Search among crystals of space group Pmmm for a given Young's modulus

Question: which of the 10 crystals of space group Pmmm has a Young's modulus of 551.23 GPa, within 3.00 GPa? The Young's modulus is calculated with MACE-MPA-0 in MACE, one candidate at a time. For each candidate, the volume per atom is already available from earlier calculations:

<table>
<tr><th>candidate</th><th>volume per atom (Å³)</th></tr>
<tr><td>ZrHfTa2O8</td><td>12.5</td></tr>
<tr><td>FeNi2Re</td><td>12.1</td></tr>
<tr><td>Ti4Al3Ga</td><td>16.0</td></tr>
<tr><td>Fe3Ni5PdPt3</td><td>13.0</td></tr>
<tr><td>Co2Ni4PdPt</td><td>12.2</td></tr>
<tr><td>Fe2PdPt</td><td>14.1</td></tr>
<tr><td>Fe2CoNi3Pt2</td><td>12.6</td></tr>
<tr><td>HfTiV2O8</td><td>11.1</td></tr>
<tr><td>TiMoB4</td><td>8.7</td></tr>
<tr><td>Fe3Co3Pt2</td><td>12.7</td></tr>
</table>

Among crystals of space group Pmmm, a larger volume per atom has mostly gone with a lower Young's modulus in earlier results. The choice of candidate follows this trend.

First candidate: Fe3Ni5PdPt3, with a Young's modulus of 231.07 GPa. The result falls short of the target. Next: TiMoB4, whose volume per atom is smaller (8.7 Å³). Result: 552.59 GPa. This crystal is the one sought, and the search ends.